# Matching a wanted degree of spin polarisation near the Fermi level within crystals of space group R-3m that contain platinum

I searched 11 crystals of space group R-3m that contain platinum for a degree of spin polarisation near the Fermi level of 28.0 %, allowing 2.0 % either way, calculating one candidate at a time with PBEsol in VASP.

From earlier calculations I already have the volume per atom of every candidate. They are listed here:

| candidate | volume per atom (Å³) |
|---|---|
| Co3PtGeS2 | 13.445 |
| CoPt | 13.050 |
| Hf2FePt3 | 16.099 |
| MnAl2Pt4Ir | 14.524 |
| MnPt | 14.438 |
| Fe3Ni4Pt | 11.406 |
| Fe2Co3Pt3 | 12.652 |
| MnAl2CoPt4 | 13.954 |
| MnCoPt6 | 14.553 |
| MnAl2FePt4 | 14.185 |
| Fe2Ni2Pt | 11.987 |

Earlier results show that, among crystals of space group R-3m that contain platinum, a larger volume per atom mostly goes with a lower degree of spin polarisation near the Fermi level. This guided which candidate I tried next.

1. I calculated Fe2Co3Pt3 first. The result was 67.0 %.
2. That is too high, so I moved to a crystal with a larger volume per atom: MnCoPt6, at 14.553 Å³. It gave 27.8 %.

Since this result is within the tolerance, I stopped here. This is the crystal the search was for.